This search goes through 11 crystals that contain carbon, one at a time, until one shows a band gap of 3.2 eV within 0.1 eV. Method: r2SCAN+D3(BJ) in VASP 6.6.1. From earlier calculations, mean nearest-neighbour distance for each candidate is as follows.

| candidate | structure | mean nearest-neighbour distance (Å) |
|---|---|---|
| CS2 | rutile | 1.55 |
| GeC | rock salt | 2.16 |
| H2C6S2I2O | P-1 | 1.43 |
| LiC12 | P6/mmm | 1.50 |
| SiSnC2 | P6_3mc | 1.94 |
| H3CF | P2_1/c | 1.15 |
| Ti2CS2 | I4/mmm | 2.23 |
| Si4PbC5 | P3m1 | 1.90 |
| HgH3CSO3 | C2/c | 1.39 |
| CdCN2 | R-3m | 1.51 |
| GeSn2C | P3m1 | 2.32 |

Guide for the choice: in earlier results for crystals that contain carbon, mean nearest-neighbour distance and band gap mostly move in opposite directions, a larger mean nearest-neighbour distance with a smaller band gap. H3CF is calculated first and gives 7.7 eV. Since the value is too high, Si4PbC5 is tried next for its larger mean nearest-neighbour distance of 1.90 Å. It gives 0.1 eV. Linear estimate from the last two results: a mean nearest-neighbour distance of about 1.59 Å. Next is CS2 (1.55 Å), the closest left, with 3.2 eV. Found after three runs: this crystal is within the tolerance of the target value.